This section finds the pressure giving SiO2 (P6_222) a lattice parameter c of 5.537 Å, within 0.003 Å, using TPSS calculations in VASP 6.6.1. The permitted settings are 0, 2.5, 5 and 10 GPa. No other values can be requested.

The search starts at 0 GPa, which gives 5.579 Å.
Value so far: too high. Physically, pressure usually shortens the lattice parameters. The search therefore moves to 2.5 GPa, with the result 5.556 Å.
A straight line through the last two runs reaches the target at about 4.6 GPa. The nearest available setting is 5 GPa, which gives 5.537 Å.
The result matches 5.537 Å within the tolerance. The search ends after three runs.

Table of runs, in the order performed:

```
pressure (GPa)  c (Å)
0               5.579
2.5             5.556
5               5.537
```